### Which biaxial strain in the (0001) plane gives the wanted in-plane stress for CuS (P6_3mc)

I look for the biaxial strain in the (0001) plane that gives CuS (P6_3mc) an in-plane stress of -1.37 GPa, within 0.30 GPa. Method: r2SCAN, run in the unnamed plane-wave code. I have no settings other than -2.4, -1.2, +1.2 and +2.4 % to work with.

Starting point +2.4 %. Result: 2.91 GPa. So far the result is too high. I know that more stretching needs more tensile stress. That points to -1.2 %, and there I got -1.51 GPa. This result is within the tolerance, so no further runs are needed.